Task: among 13 crystals of space group Cm, identify one whose band gap is 0.641 eV to within 0.100 eV. The band gap is obtained with PBEsol calculations in GPAW, one crystal at a time. All structures were first relaxed using PBE. The mean atomic mass, already known for each candidate, is listed below.

| candidate | mean atomic mass (u) |
|---|---|
| ZrHf3O8 | 62.89 |
| Zn3Be2Te3S2 | 66.11 |
| SiGeN2O | 28.95 |
| Ge2BiSbTe2Se3 | 107.57 |
| ScAlInN3 | 38.13 |
| Si2Ge3Sn2C | 65.44 |
| MgMnSO | 31.83 |
| Al8GaInSb10 | 80.90 |
| Ga4Sb4As3P5 | 71.60 |
| GaIn5As4P2 | 83.79 |
| Ga2In2AsN3 | 60.75 |
| Ga4B3P7 | 37.72 |
| TaNb2P2C | 73.45 |

For crystals of space group Cm, earlier results show the band gap is mostly smaller where the mean atomic mass is higher. That points the way.

We begin with Ga2In2AsN3, which gives 0.000 eV. Below target, so the next candidate has a lower mean atomic mass. This is Ga4B3P7, at 37.72 u, giving 0.648 eV. We have found the crystal matching 0.641 eV, after two runs.